Sought: the strain along [100] under uniaxial stress at which CoPdGe2 (Pmn2_1) has a volume per atom of 14.963 Å³, within 0.007 Å³. Calculations with PW91 in VASP. Of all settings, only -1.5, 0, +1.5 and +3 % can be used for runs.

Starting at 0 %, the result is 15.008 Å³.

The result is too high, and stretching a crystal usually gives it more volume. The search therefore continues with -1.5 %, giving 14.961 Å³.

That matches 14.963 Å³ within tolerance, and the search stops here, after two runs.